# The biaxial strain in the (001) plane required for a chosen in-plane stress in CrCoNi2B4 (Pm)

In this exercise, the biaxial strain in the (001) plane is varied until the in-plane stress of CrCoNi2B4 (Pm) equals -2.43 GPa within 0.60 GPa. The values are calculated with PBE using VASP 6.6.1. Only the settings -1.5, -0.75, +0.75 and +1.5 % may be used for runs. Intermediate values are not accessible.

The first run, at +1.5 %, gives 5.58 GPa.

As the value found so far is too high and more stretching needs more tensile stress, the search continues with +0.75 %. The result at this setting is 2.75 GPa.

From a linear estimate based on the last two runs, the target should be reached at about -0.62 %. The run at -0.75 %, the nearest possible setting, gives -2.81 GPa.

The result therefore meets the target within the tolerance. In total, three runs were needed.